**Screening films with (100) faces that contain nickel by maximum atomic spin moment**

The task is to find, among 11 films with (100) faces that contain nickel, a crystal whose maximum atomic spin moment is 2.9 μB within 0.1 μB. Each candidate is calculated in turn with PBE, using Quantum ESPRESSO 7.5. Table: mean nearest-neighbour distance for each candidate, taken from earlier calculations.

| candidate | crystal structure | film | mean nearest-neighbour distance (Å) |
|---|---|---|---|
| AlCoNi3Pt(100) | – | 13 Å, Al at the surface | 2.5003 |
| MgNiF4(100) | Cmmm | 9.9 Å | 1.9793 |
| NiPd(100) | C2/m | 8.7 Å | 2.5353 |
| Fe2CoNi(100) | I-4m2 | 3.5 Å | 2.3620 |
| Ni2Au(100) | C2/m | 6.5 Å | 2.5361 |
| Fe3Ni2(100) | C2/m | 5.8 Å | 2.3676 |
| MnGaNi2(100) | I4/mmm | 3.8 Å | 2.4432 |
| Ni3AuPt(100) | – | 8 Å, Au at the surface | 2.5492 |
| Ni3PdPt(100) | – | 8 Å, Pd at the surface | 2.5448 |
| FeCoNi(100) | I4mm | 6.2 Å | 2.4054 |
| Co3NiCu2(100) | C2/m | 8.3 Å | 2.4523 |

For films with (100) faces that contain nickel, earlier results link mean nearest-neighbour distance and maximum atomic spin moment: where the mean nearest-neighbour distance is larger, the maximum atomic spin moment is mostly smaller. This trend guides the choice. The first candidate is Co3NiCu2(100), with a maximum atomic spin moment of 1.8 μB. The result is too low. With a smaller mean nearest-neighbour distance of 2.3620 Å, Fe2CoNi(100) is next and gives 2.9 μB. That meets the tolerance. The search ends here after two runs.